Which of the crystals that contain nitrogen has the wanted minimum direct gap

The task is to pick from 11 crystals that contain nitrogen the one whose minimum direct gap is 2.79 eV, to within 0.20 eV. Each candidate in turn is calculated with G0W0@PBEsol, using VASP. All crystal structures had been relaxed with PBE before these calculations. The candidates and their known mean atomic mass are as follows.

<table>
<tr><th>candidate</th><th>structure</th><th>mean atomic mass (u)</th></tr>
<tr><td>HfSi2PbN4O2</td><td>P1</td><td>53.0</td></tr>
<tr><td>ScAl3N4</td><td>P3m1</td><td>22.7</td></tr>
<tr><td>ScBN2</td><td>P3m1</td><td>20.9</td></tr>
<tr><td>YIn2N3</td><td>Immm</td><td>60.1</td></tr>
<tr><td>GaInN2</td><td>P3m1</td><td>53.1</td></tr>
<tr><td>ScAlN2</td><td>P-6m2</td><td>25.0</td></tr>
<tr><td>InB3N4</td><td>P-6m2</td><td>25.4</td></tr>
<tr><td>Al5GaN6</td><td>P31m</td><td>24.1</td></tr>
<tr><td>Ga3AlN4</td><td>P3m1</td><td>36.5</td></tr>
<tr><td>YSc2AlN4</td><td>Cm</td><td>32.7</td></tr>
<tr><td>AlN</td><td>zinc blende</td><td>20.5</td></tr>
</table>

Earlier results on crystals that contain nitrogen show mean atomic mass and minimum direct gap moving in opposite directions in most cases. So a higher mean atomic mass points to a smaller minimum direct gap.

First comes YSc2AlN4, with a result of 2.37 eV. The result falls short of the target, so a lower mean atomic mass is needed. InB3N4 has 25.4 u and gives 1.25 eV. The result for InB3N4 went the wrong way. The mean atomic mass does not fully control the result. The search continues. Since the value is too low, the next candidate has a lower mean atomic mass. That is AlN, with 20.5 u. Its result is 5.60 eV. With a straight line through the last two results, we expect the target near a mean atomic mass of 23.7 u. We take Al5GaN6 (24.1 u) and get 5.14 eV. The value is too high. Next comes ScAlN2, whose mean atomic mass is higher, at 25.0 u. It gives 2.72 eV. The target was 2.79 eV, and this crystal meets it. We stop after five runs.